### Finding the biaxial strain in the (010) plane that gives PtIrGe2 (Pmc2_1) the wanted mean nearest-neighbour distance

Which biaxial strain in the (010) plane gives PtIrGe2 (Pmc2_1) a mean nearest-neighbour distance of 2.4728 Å, within 0.0010 Å? Calculations with PBE in VASP 6.6.1 settle this. We pick the answer from -3.6, -2.4, -1.2 and 0 %, because those are the only settings we can run.

The first run, at 0 %, gives 2.4923 Å.

So far the result is too high. We know that stretching a crystal usually moves its atoms apart, so the next run uses −1.2 % and gives 2.4860 Å.

A straight line through the last two runs reaches the target at about −3.7 %. The nearest available setting is −3.6 %, which gives 2.4733 Å.

This meets the target of 2.4728 Å within the tolerance, which ends the search after three runs.